Sought is a crystal among 11 films with (11-20) faces that contain tellurium whose ionisation energy lies within 0.04 eV of 5.26 eV. Calculations use PBEsol in VASP 6.6.1, one candidate after another.

The mean nearest-neighbour distance of each candidate is known from earlier calculations:

\begin{tabular}{lrrr}
\hline
candidate & crystal structure & film & mean nearest-neighbour distance (Å) \\
\hline
ZnCdTe2(11-20) & R3m & 6.6 Å & 2.642 \\
Zn4HgTe5(11-20) & R3m & 6.5 Å & 2.608 \\
Zn3Te2S(11-20) & P3m1 & 8.3 Å & 2.434 \\
Mg5TeS4(11-20) & R-3m & 3.8 Å & 2.418 \\
NaSbTeSe(11-20) & R3m & 6.3 Å & 2.765 \\
ZnTe(11-20) & wurtzite & 4.3 Å & 2.554 \\
InAuTe2(11-20) & P3m1 & 6.8 Å & 2.738 \\
SnPbTeSe(11-20) & R3m & 6.6 Å & 2.797 \\
Cd2Pb3Te2S3(11-20) & R3m & 6.3 Å & 2.689 \\
ZnCdTeSe(11-20) & P3m1 & 6.4 Å & 2.517 \\
MgZnTe2(11-20) & R3m & 6.6 Å & 2.635 \\
\hline
\end{tabular}

Since earlier results for films with (11-20) faces that contain tellurium mostly pair a larger mean nearest-neighbour distance with a lower ionisation energy, this trend directs the search.

The first candidate is ZnCdTeSe(11-20), with an ionisation energy of 5.58 eV. Above the target: a larger mean nearest-neighbour distance is needed, and MgZnTe2(11-20), at 2.635 Å, gives 5.45 eV. Since the value is too high, the search moves to a larger mean nearest-neighbour distance. The choice is Cd2Pb3Te2S3(11-20) (2.689 Å), which gives 4.60 eV. By a linear estimate from the last two results, the target lies at a mean nearest-neighbour distance near 2.647 Å. Closest among the rest is ZnCdTe2(11-20), at 2.642 Å, which gives 5.25 eV. Match found. The search is complete after four runs.